The search determines the strain along [0001] under uniaxial stress at which the uniaxial stress of NiCu2Ag (R3m) reaches 2.783 GPa to within 0.300 GPa, using EAM calculations in LAMMPS. Values exist only at -2, -1, +1 and +2 %, with no intermediate settings.

Initially, at +1 %, the value is 1.485 GPa.
The value so far is too low. Since more stretching needs more tensile stress, the next run uses +2 %, which gives 2.966 GPa.
The result matches the target of 2.783 GPa within the tolerance, so the search ends after two runs.